Tuning the transverse strain of Li3Sb (Fm-3m) through the strain along [110] under uniaxial stress

We want to know the strain along [110] under uniaxial stress for which the transverse strain of Li3Sb (Fm-3m) comes to 0.34 % within 0.03 %. Calculations with PBE, carried out in VASP 6.6.1, will tell us. For this task, the runs have been set up at -1.6, -0.8, +0.8 and +1.6 % and at no other settings.

Our first run is at +0.8 %, and it comes out at -0.15 %. Since the value is too low and a crystal that is stretched in one direction usually shrinks across it, there is no need to test settings on the other side. The next run, at -1.6 %, produces 0.34 %. This lies within the tolerance of the target, so the search ends here.